At which pressure does the minimum direct gap of Pb5Te4S (I4/mmm) come to 0.381 eV? The answer is found by calculations with PBE in Quantum ESPRESSO 7.5. A deviation of up to 0.006 eV is accepted. The available settings are limited to 0, 0.5, 1, 1.5 and 2 GPa.

Run one uses 0.5 GPa. It yields 0.455 eV.

Since the value is too high, the setting has to change. Which way to change it is unknown after one run. The run at 1.5 GPa gives 0.397 eV.

The last two results define a straight line. This line meets the target at about 1.78 GPa. The next run uses the nearest setting, 2 GPa, and gives 0.368 eV.

No available setting meets the tolerance. The neighbouring settings 1.5 GPa and 2 GPa give results on either side of 0.381 eV. Of the two, 2 GPa comes closest, with 0.368 eV. Linear interpolation places the target near 1.78 GPa.